Which of 11 films that contain indium has a surface energy of 1.11 J/m², within 0.03 J/m²? The surface energy is calculated with PBE in VASP, one candidate at a time.

Values of the mean nearest-neighbour distance from earlier calculations are given below for all candidates.

| candidate | crystal structure | film | mean nearest-neighbour distance (Å) |
|---|---|---|---|
| AlGaIn2N4(010) | Cm | 8.4 Å | 1.95 |
| Ga2In3(100) | I4/mmm | 3.4 Å | 3.05 |
| GaInSb2(11-20) | R3m | 6.8 Å | 2.74 |
| InAs(001) | rock salt | 8.6 Å | 2.84 |
| In5SbAsP3(11-20) | R3m | 4.3 Å | 2.57 |
| ScInCdO4(11-20) | R3m | 7.0 Å | 2.09 |
| Al3InCu2(110) | Fmm2 | 4.4 Å | 2.53 |
| In2SbAs(100) | Pmn2_1 | 6.8 Å | 2.72 |
| GaInO3(0001) | R-3 | 4.8 Å | 2.02 |
| GaIn2Sb2P(010) | Imm2 | 6.7 Å | 2.66 |
| In5As2P2N(11-20) | R3m | 4.2 Å | 2.41 |

Previous results for films that contain indium relate the two properties. Those with a larger mean nearest-neighbour distance mostly have a lower surface energy, and this directs the choice.

The calculation for ScInCdO4(11-20), the first candidate, yields 0.89 J/m².

The value lies below the target. Next comes AlGaIn2N4(010), which has a smaller mean nearest-neighbour distance, namely 1.95 Å, and gives 1.41 J/m².

By a linear estimate from the last two results, the target corresponds to a mean nearest-neighbour distance near 2.03 Å. GaInO3(0001), with 2.02 Å, is the closest remaining candidate and gives 1.10 J/m².

The search is complete. This crystal is the one that was looked for.